At which pressure does the elastic constant C13 of CdSe (wurtzite) come to 48.5 GPa, within 1.0 GPa? Calculations with PBEsol, carried out in VASP, are used to answer this. Runs are possible at 0, 1, 2 and 4 GPa, and at no intermediate or other setting.

The first run, at 0 GPa, gives 38.0 GPa. The first run, at the extreme setting, gave a value that was too low, which leaves only one direction open. The run at 2 GPa comes next and yields 48.0 GPa. This lies within the tolerance of the target value, and no further runs are needed.